At which pressure does the density of AlB3N4 (Imm2) reach 2.59 g/cm³, within 0.02 g/cm³? Calculations with r2SCAN+D3(BJ)-ATM in the unnamed plane-wave code answer this. The data set covers 0, 2, 4 and 6 GPa and no other settings.

Run 1 is at 0 GPa. The result is 2.30 g/cm³. So far the result is too low. We know that pressure raises the density. This points to 4 GPa, which gives 2.53 g/cm³. The last step went the right way but not far enough. The next run is at 6 GPa, further on. It gives 2.60 g/cm³. The result is within the tolerance, so no further run is needed.